Choosing the shear strain between [110] and [001] to tune the mean nearest-neighbour distance of MnCo2Si (Heusler)

We searched for the shear strain between [110] and [001] that brings the mean nearest-neighbour distance of MnCo2Si (Heusler) to 2.3512 Å within 0.0040 Å, using PET-OMat-S in UPET. We can run at 0, +2.25, +4.5 and +6.75 % and at no other setting.

Starting at 0 %, we obtain 2.4384 Å. With the first run at an extreme setting and its value too high, the search can only continue to one side. +4.5 % gives 2.3811 Å.

From a straight line through the last two runs, the estimate is +6.8 %. The run at +6.75 %, nearest to it, gives 2.3528 Å. That matches 2.3512 Å within tolerance, so the search stops here, after three runs.